Sought: the biaxial strain in the (0001) plane that gives Al2SbP (R3m) a strain normal to the plane of −0.55 %, within 0.10 %. All runs were made with PET-OMat-S in UPET 0.3.1. No settings other than -2, -1, +1 and +2 % were considered in the calculations.

The search is started at +2 %, where −0.93 % is obtained. The next run used +1 %, which gave −0.49 %. This setting was chosen on the side indicated by physics, since a crystal that is stretched in a plane usually gets thinner across it and the preceding value was too low.

The target −0.55 % is thereby reached within the tolerance, and no further runs were made. Interpolation between the runs places the exact value of −0.55 % at about +1.14 %.